Problem: at which thickness of a film with (100) faces does the electron affinity of SiGeN2O (P2_1) reach 3.47 eV, within 0.02 eV? Calculations with r2SCAN+rVV10 in the unnamed code answer this. Before these calculations, the structures were relaxed with PBEsol. Only the following settings are available for calculation: 4.8, 9.6, 14.4 and 19.2 Å.

At 9.6 Å, the first run yields 3.62 eV. Too high, direction unknown. Second run at 19.2 Å: 3.48 eV. This meets the target 3.47 eV within the tolerance. The search ends, having taken two runs.